Calculations with MACE-MPA-0, performed in MACE, are used to locate the biaxial strain in the (110) plane at which LiCdPO4 (I-4) has a volume per atom of 13.94 Å³, within 0.02 Å³. Calculations are available only at the following settings: -1.6, -0.8, 0, +0.8 and +1.6 %.

A first calculation at 0 % yields 13.82 Å³. It is well established that stretching a crystal usually gives it more volume. As the current result was too low, the setting +1.6 % was the sensible next choice, and it returned 14.04 Å³. Drawing a straight line through the last two points places the target near +0.87 %. The run is made at +0.8 %, the nearest possible setting, and returns 13.93 Å³. The result falls within the tolerance, which concludes the search.